Screening crystals that contain arsenic for a target formation energy

Goal: a formation energy of −1.2215 eV/atom, within 0.0500 eV/atom, among 14 crystals that contain arsenic. Candidates are run singly with PBE in GPAW.

Candidates and their mean atomic mass, known beforehand:

\begin{tabular}{lrr}
\hline
candidate & structure & mean atomic mass (u) \\
\hline
Al3SbAs2 & Pm & 59 \\
Fe2PbAs2H2O10 & C2/m & 37 \\
Rb6BiAs & P4/mmm & 100 \\
Al4Sb2AsP & Cm & 57 \\
Nb4AsP3 & Cc & 67 \\
CdPb2As2 & Cmc2\_1 & 135 \\
RbMg2AsS & I-4m2 & 48 \\
Al3SbAs2 & Cmc2\_1 & 59 \\
Sb3As5 & R3m & 92 \\
InAuAsCl & Pmn2\_1 & 106 \\
MnFeAs2O6 & R3m & 36 \\
ScGaAs2 & R3m & 66 \\
ZnAlCuAs2 & Pmmm & 61 \\
AlGaInAs3 & P3m1 & 73 \\
\hline
\end{tabular}

Earlier results for crystals that contain arsenic mostly pair a higher mean atomic mass with a higher formation energy. The next candidate is chosen on that basis.

Starting with Nb4AsP3, the calculated formation energy is −0.9509 eV/atom. To bring the value down, RbMg2AsS (mean atomic mass 48 u, so lower) is tried: −0.8009 eV/atom. For RbMg2AsS, the result departs from the target despite its mean atomic mass. The search goes on. To bring the value down, MnFeAs2O6 (mean atomic mass 36 u, so lower) is tried: −1.2114 eV/atom. That meets the target within the tolerance. This crystal is the one sought, and the search ends here.